To answer at which share of Se replaced by Te the mean nearest-neighbour distance of WMoSe3S (Pmn2_1) reaches 2.569 Å within 0.006 Å, runs with PBE+D3(BJ) in VASP 6.6.1 are carried out. Only the settings 0, 33.3, 66.7, 83.3 and 100 % were available for the runs.

First, 100 % is tried, giving 2.616 Å. A value that is too high at an end of the range leaves just one direction to go. So the search moves to 83.3 %. This run gives 2.568 Å. With this value inside the tolerance, the search is complete after two runs. An interpolation between the runs puts exactly 2.569 Å at about 83.6 %.